Which of 14 crystals that contain niobium has a mean nearest-neighbour distance of 2.595 Å, within 0.030 Å? The mean nearest-neighbour distance is calculated for one candidate at a time with PET-OMAD-S in UPET. The search is guided by the mean atomic mass, which is known for each candidate and listed here.

```
candidate,structure,mean atomic mass (u)
NbVN2,Pmm2,43
NbAlWN3,P-62c,58
TaNb5As6,P-6m2,91
NbGa2,P6/mmm,77
NbAlWC,P6_3mc,79
HfNbCN,P-6m2,74
TiNb,R-3m,70
NbW3,P2/m,161
TaNbSi4,F222,64
Ti2NbMoN2,Imm2,52
YNbBe2SiGe,P3m1,50
Ti5NbC3,P31m,41
TaNbBi2,Pc,173
Nb2AlC,R-3m,56
```

Among crystals that contain niobium, a higher mean atomic mass has mostly gone with a larger mean nearest-neighbour distance in earlier results. This trend guides the choice of candidates.

Starting with YNbBe2SiGe, the calculated mean nearest-neighbour distance is 2.375 Å. The result is below the target. The search therefore moves to a crystal with a higher mean atomic mass, NbAlWC (79 u), which gives 2.288 Å. The value for NbAlWC went in the wrong direction, despite what the mean atomic mass suggested. The mean atomic mass alone does not fix the result, so the search carries on. Because the value is too low, the search turns to TaNb5As6, which has a higher mean atomic mass (91 u). The calculation gives 2.610 Å. With this result inside the tolerance, the crystal is identified, and the workflow stops after three runs.